## Screening crystals of space group P3m1 for a target Young's modulus

We look among 14 crystals of space group P3m1 for one with a Young's modulus of 35 GPa, within 1 GPa. The candidates are calculated one after the other with rVV10, using the unnamed plane-wave code.

Each candidate's volume per atom, known from earlier work of this kind, is given in the table that follows.

```
candidate    volume per atom (Å³)
WSnSe2S2                    22.35
Sc2GeSb2Te7                 31.57
Sc3GeSbSe7                  25.40
Zr2TeSe2S                   26.69
PbI2                        42.77
CdI2                        36.53
GeSnSe2S2                   23.65
Ga3InS4                     23.49
Zr2Te3Se                    30.32
ScGe2SbTe5                  30.52
Ga3InTe4                    32.87
InGe2BiS5                   23.48
TaW3Se2S6                   19.62
Ga3InSe4                    26.81
```

Since earlier results for crystals of space group P3m1 show the Young's modulus mostly to be lower when the volume per atom is larger, the candidates are chosen with this in mind. The first candidate is GeSnSe2S2, whose Young's modulus comes out as 42 GPa. As the result lies above the target, the next choice is Zr2TeSe2S, with a larger volume per atom of 26.69 Å³. It gives 35 GPa. This is the crystal that was sought, so the search stops after two runs.